The question here is at which share of Rb replaced by W the volume per atom of Rb (bcc) reaches 34.2 Å³, within 3.0 Å³. Calculations with PET-OMAD-S in UPET are used to answer it. Calculations are available only at the following settings: 0, 25, 50, 75 and 100 %.

Starting at 75 %, the result is 17.7 Å³. The value is below the target, but a single run does not show the direction, so we try 25 % next and obtain 39.7 Å³. Since the results at 25 % and 75 % bracket the target, the next run is at 50 %, in between, and it yields 24.9 Å³. The search ends without a match. The target of 34.2 Å³ lies between the results for 25 % and 50 %, two neighbouring settings, yet neither is close enough. Of the two, 25 % comes nearest, with 39.7 Å³. Interpolating linearly between them places the target at roughly 34 %.